### Searching among crystals that contain cadmium for a chosen Fermi velocity

Which of 12 crystals that contain cadmium has a Fermi velocity of 5.3 ×10⁵ m/s, within 0.1 ×10⁵ m/s? To answer this, rev-vdW-DF2 calculations are run in VASP on one candidate after another.

Earlier calculations give the mean nearest-neighbour distance for each candidate, as shown in the following table.

| candidate | structure | mean nearest-neighbour distance (Å) |
|---|---|---|
| InCd | R-3m | 3.22 |
| CdTe2C | R3m | 2.41 |
| CdSnBiSb | Pmm2 | 3.05 |
| CdSnTeS | Amm2 | 2.75 |
| CdSiN2 | P-6m2 | 1.96 |
| CdPbSe2 | P4mm | 2.80 |
| CdFeO2 | P4/mmm | 2.07 |
| CdSnTe2 | P4mm | 2.97 |
| CrCdO2 | P4/mmm | 2.09 |
| CdGeSe | P3m1 | 2.80 |
| CdCuO2 | P4/mmm | 2.07 |
| CdSiP2 | R3m | 2.31 |

Earlier results suggest a useful rule for crystals that contain cadmium: where the mean nearest-neighbour distance is larger, the Fermi velocity is mostly higher as well. The search followed this rule in choosing candidates. Starting with CrCdO2, the calculated Fermi velocity is 2.4 ×10⁵ m/s. The value falls short of the target, and the search therefore moves to a larger mean nearest-neighbour distance. For CdTe2C, with a mean nearest-neighbour distance of 2.41 Å, the result is 4.7 ×10⁵ m/s. This is too low, so a crystal with a larger mean nearest-neighbour distance is tried next: CdSnTeS, whose mean nearest-neighbour distance is 2.75 Å. It gives 4.7 ×10⁵ m/s. With the result too low, CdPbSe2 is chosen next for its larger mean nearest-neighbour distance of 2.80 Å. It gives 5.4 ×10⁵ m/s. This crystal therefore meets the target of 5.3 ×10⁵ m/s, and no further candidates need to be examined.